Among 10 crystals that contain barium, one with a formation energy of −2.964 eV/atom, within 0.100 eV/atom, is sought. Calculations use r2SCAN in the unnamed plane-wave code, one candidate per run.

The candidates and their volumes per atom, from earlier calculations:

| candidate | volume per atom (Å³) |
|---|---|
| BaSrZrTiO6 (I-4) | 13.37 |
| Ba2ZnWO6 (Fm-3m) | 13.42 |
| Ba4SrZr5O15 (Cmmm) | 14.75 |
| Ba2ZrHfO6 (P4/mmm) | 14.72 |
| Ba3LaBi2 (Immm) | 42.75 |
| Ba2MoO4 (I4/mmm) | 15.50 |
| Ba2ZnAsN (P2_1/m) | 26.15 |
| BaS (zinc blende) | 43.58 |
| Ba2NbRuO6 (P4/mmm) | 13.38 |
| BaSrTiSnO6 (I-4) | 13.03 |

For crystals that contain barium, earlier results link a larger volume per atom to a higher formation energy in most cases. This trend guides which candidate comes next.

The first candidate is Ba2ZnWO6, with a formation energy of −2.705 eV/atom.

The value is too high. BaSrTiSnO6, whose volume per atom is smaller at 13.03 Å³, gives −2.942 eV/atom.

That meets the target within the tolerance. This crystal is the one sought, and the search ends here.